## Picking one of the crystals of space group C2 by its formation energy

Among 11 crystals of space group C2, I looked for one with a formation energy of -1.60 eV/atom to within 0.09 eV/atom. The calculations were done with MACE-MPA-0 in MACE, one candidate at a time.

Here is the volume per atom of each candidate, as known from earlier calculations:

| candidate | volume per atom (Å³) |
|---|---|
| Mg2Zn3CdO6 | 13.0 |
| Tl3Cu5O4 | 19.0 |
| AlCuAs2P2 | 19.4 |
| Lu2Y2S5O | 22.5 |
| Na2AlGaSi4O12 | 10.7 |
| GaInAsP | 25.1 |
| Zr2Hf4C5N | 12.6 |
| Na2BiSbO4 | 16.1 |
| Si2GeCO8 | 12.5 |
| AgAuSb3 | 25.6 |
| Ga5Sb3N2 | 21.0 |

Among crystals of space group C2, a larger volume per atom has mostly gone with a higher formation energy in earlier results. That helped decide which candidate to try.

1. The first candidate was Mg2Zn3CdO6, with a formation energy of -1.88 eV/atom.
2. That is too low, so the next candidate has a larger volume per atom: Tl3Cu5O4, with 19.0 Å³. It gave -0.55 eV/atom.
3. Too high, so the search moved to a smaller volume per atom. The next candidate, Na2BiSbO4 with 16.1 Å³, gave -1.59 eV/atom.

Since that is close enough to -1.60 eV/atom, this crystal is the one the search was meant to find, and the search ends after three runs.